## In search of the right pressure: the volume per atom of Cd3Hg3Te5S (Pmmm)

At which pressure does the volume per atom of Cd3Hg3Te5S (Pmmm) reach 26.50 Å³, within 0.10 Å³? Calculations with SevenNet-l3i5 in SevenNet 0.13.0 are used to answer this question. Within this study, a crystal can be computed at 0, 1.5, 3 and 6 GPa only.

The first run, at 0 GPa, gives 27.93 Å³. It is well established that pressure lowers the volume per atom. As the current result was too high, the setting 1.5 GPa was the sensible next choice, and it returned 27.14 Å³. On a linear estimate from the last two runs, the target lies near 2.7 GPa. The nearest setting on offer is 3 GPa, with a result of 26.45 Å³. That is close enough to the target of 26.50 Å³, so the search stops after three runs.